Finding a target volume per atom among crystals that contain germanium

Among 8 crystals that contain germanium, we look for a volume per atom of 24.81 Å³, to within 0.50 Å³, running LDA in SIESTA for one candidate after another. For guidance, the known mean atomic mass of each candidate appears in the following table.

```json
[
  {"candidate": "Ni2Ir4Ge3", "structure": "Amm2", "mean atomic mass (u)": 122.68},
  {"candidate": "Ge5Sn2C", "structure": "P3m1", "mean atomic mass (u)": 76.57},
  {"candidate": "Ru4SiGe", "structure": "P4/mmm", "mean atomic mass (u)": 84.17},
  {"candidate": "Si3Ge3Sn2", "structure": "R3m", "mean atomic mass (u)": 67.45},
  {"candidate": "Mn3Ge", "structure": "Cu3Au type", "mean atomic mass (u)": 59.36},
  {"candidate": "LiSiGeN3", "structure": "Cm", "mean atomic mass (u)": 24.95},
  {"candidate": "GeSb2Se4", "structure": "I-4m2", "mean atomic mass (u)": 90.29},
  {"candidate": "Ge7Pb", "structure": "P3m1", "mean atomic mass (u)": 89.45}
]
```

Earlier results for crystals that contain germanium show that those with a higher mean atomic mass mostly have a larger volume per atom. This guides the choice.

First up: GeSb2Se4, with a volume per atom of 25.66 Å³. Since the result exceeds the target, Ru4SiGe follows, with a lower mean atomic mass of 84.17 u, and yields 14.74 Å³. Linear estimate: a mean atomic mass near 89.81 u. The closest remaining candidate is Ge7Pb at 89.45 u, which yields 24.63 Å³. The search ends here, after three runs: this crystal meets the target, 24.81 Å³.